Searching films that contain magnesium for a wanted ionisation energy

This section looks for a crystal among 14 films that contain magnesium whose ionisation energy is 5.186 eV, give or take 0.100 eV. Candidates are calculated one by one with LAK in VASP. We used crystal structures relaxed earlier with PBE. From earlier calculations, we have the following values of band gap for the candidates.

<table>
<tr><th>candidate</th><th>crystal structure</th><th>film</th><th>band gap (eV)</th></tr>
<tr><td>MgTe(10-10)</td><td>–</td><td>12 Å, Te at the surface</td><td>3.1</td></tr>
<tr><td>MgSiN2(11-20)</td><td>P3m1</td><td>9.3 Å</td><td>2.2</td></tr>
<tr><td>MgV2O6(010)</td><td>C2/m</td><td>6.9 Å</td><td>3.2</td></tr>
<tr><td>MgCdS2(11-20)</td><td>P3m1</td><td>8.2 Å</td><td>3.1</td></tr>
<tr><td>MgPbO2(100)</td><td>P4/nmm</td><td>9.6 Å</td><td>1.5</td></tr>
<tr><td>Mg2ZnCdO4(11-20)</td><td>R3m</td><td>7.8 Å</td><td>1.7</td></tr>
<tr><td>Mg2AsI(11-20)</td><td>R3m</td><td>4.4 Å</td><td>2.3</td></tr>
<tr><td>LiMgP(10-10)</td><td>P-62m</td><td>17.0 Å</td><td>1.0</td></tr>
<tr><td>MgO(110)</td><td>rock salt</td><td>13.5 Å</td><td>2.5</td></tr>
<tr><td>CaMgF4(010)</td><td>Cmmm</td><td>14.3 Å</td><td>6.2</td></tr>
<tr><td>Mg3Te2S(10-10)</td><td>–</td><td>12 Å, S at the surface</td><td>3.1</td></tr>
<tr><td>MgTe2(111)</td><td>Pa-3</td><td>12.3 Å</td><td>1.0</td></tr>
<tr><td>MgZnSe2(11-20)</td><td>R3m</td><td>8.3 Å</td><td>3.0</td></tr>
<tr><td>MgCdSeS(11-20)</td><td>R3m</td><td>8.4 Å</td><td>2.8</td></tr>
</table>

Earlier results for films that contain magnesium show that those with a larger band gap mostly have a higher ionisation energy, which helps guide the choice here.

First up is MgV2O6(010), which gives 7.951 eV. Too high, so a smaller band gap is called for. The next choice is LiMgP(10-10), at 1.0 eV, and it yields 4.022 eV. A linear estimate through the two most recent results gives a band gap of about 1.7 eV. Of the candidates still available, Mg2ZnCdO4(11-20) lies nearest at 1.7 eV, and its result is 6.115 eV. From a linear estimate based on the last two results, the target lies at a band gap of about 1.4 eV. Among those left, MgPbO2(100) is nearest (1.5 eV) and gives 5.149 eV. So this crystal is the one sought, found in four runs.